For BaNiO2 (Cmcm), the share of Ba replaced by Sr was sought at which the lattice parameter b equalled 8.875 Å to within 0.030 Å. The runs used HSE06 in VASP. The set of settings at which runs could be made was restricted to 0, 25, 50, 75 and 100 %.

A first calculation was made at 100 %. The result was 8.516 Å. The first run sat at one end of the range of settings and fell short of the target. With settings left on one side only, 75 % was chosen next. It gave 8.676 Å.

The last two runs, joined by a straight line, pointed to about 44 %. At 50 %, the closest available setting, the result was 8.862 Å. This met the tolerance, and no further runs were needed. In total, three runs were made.